I ran AM05 in VASP to find the biaxial strain in the (10-10) plane at which Zn2GeSnO6 (R3) reaches a band gap of 1.26 eV. The tolerance was 0.01 eV. The structures were not relaxed with the method used here. That step was done with PBEsol. The runs are limited to -0.75, 0, +0.75 and +1.5 %.

The first run, at 0 %, gives 1.47 eV. That is too high. One run doesn't show which way to go, so I made a second one at +0.75 %. It gives 1.37 eV. From the last two runs, a linear estimate gives about +1.58 %. The closest available choice is +1.5 %. The result there is 1.26 eV. This is close enough to 1.26 eV. The search ends after three runs.

Below are all the runs I just described, in the order they were made.

\begin{tabular}{lr}
\hline
strain (\%) & band gap (eV) \\
\hline
0 & 1.47 \\
0.75 & 1.37 \\
1.5 & 1.26 \\
\hline
\end{tabular}